Calculations with PBE, performed with GPAW, are used to establish at which biaxial strain in the (001) plane the density of Ti2VWSi8 (C222) comes to 5.70 g/cm³ within 0.01 g/cm³. The settings open to calculation are restricted to -3, -2, -1 and 0 %.

A first calculation is made at 0 %, giving 5.61 g/cm³.
The value obtained so far is too low. Since stretching a crystal usually lowers its density, the next run is made at −2 %, which gives 5.79 g/cm³.
A linear estimate from the last two runs places the target at about −1.0 %. The run is therefore made at −1 %, the nearest available setting, and yields 5.70 g/cm³.
Since this falls within the tolerance, the search is complete, three runs having been made.